Which biaxial strain in the (0001) plane gives VCr3Si4 (R3) the wanted mean nearest-neighbour distance

At which biaxial strain in the (0001) plane does VCr3Si4 (R3) have a mean nearest-neighbour distance of 2.3483 Å, within 0.0020 Å? The calculations below, done with PET-OMat-S in UPET 0.3.1, answer this. Runs are possible only at 0, +0.8, +1.6 and +2.4 %.

Starting at +0.8 % gives 2.3451 Å. The value so far is too low. Since stretching a crystal usually moves its atoms apart, the next run was +2.4 %, which gave 2.3617 Å.

With the target between the results at +0.8 % and +2.4 %, the next setting is +1.6 %, giving 2.3530 Å. Between the neighbouring settings +0.8 % and +1.6 %, the result crosses 2.3483 Å, but neither one is within the tolerance. So no available setting meets the target. The closest result is 2.3451 Å, from +0.8 %. Linear interpolation puts 2.3483 Å at about +1.12 %.